### Searching films with (100) faces that contain silicon for a target work function

The task is to find, among 13 films with (100) faces that contain silicon, a crystal with a work function of 3.51 eV, to within 0.06 eV. Each candidate is calculated separately with PBEsol in Quantum ESPRESSO.

The following table gives the mean nearest-neighbour distance of the candidates, taken from earlier calculations.

```
candidate        crystal structure                     film  mean nearest-neighbour distance (Å)
Hf2Si3Ge(100)                   C2                    6.6 Å                               2.6301
CaMnSi(100)                 P4/nmm                    3.9 Å                               2.5312
Hf2TiSi3(100)                    –  10 Å, Ti at the surface                               2.5268
ZrCuSi2(100)                P4/nmm                    3.7 Å                               2.3614
WMoSi4(100)                   C2/m                    3.9 Å                               2.4903
CaPd2Si2(100)               I4/mmm                    6.2 Å                               2.5148
Si2GeC(100)                  P-4m2                    8.7 Å                               2.0462
Cu3Si(100)                  I4/mmm                    3.6 Å                               2.4171
TiTaCo2Si2(100)             Pmn2_1                    3.6 Å                               2.3062
HfTiSi2Ge2(100)                 C2                    6.5 Å                               2.6016
Ni3SiGe2(100)                    –   8 Å, Si at the surface                               2.3056
CaSi(100)                        –  11 Å, Ca at the surface                               2.7237
WMoSi2Ge2(100)                C2/m                    8.0 Å                               2.5750
```

Within films with (100) faces that contain silicon, earlier results show that the work function is mostly smaller when the mean nearest-neighbour distance is larger. Candidates are chosen with this in mind.

First we calculate Hf2Si3Ge(100): the work function is 4.14 eV.

The result exceeds the target. We pick a crystal with a larger mean nearest-neighbour distance, CaSi(100) at 2.7237 Å, and obtain 3.54 eV.

This crystal is the one that was looked for, and the search ends.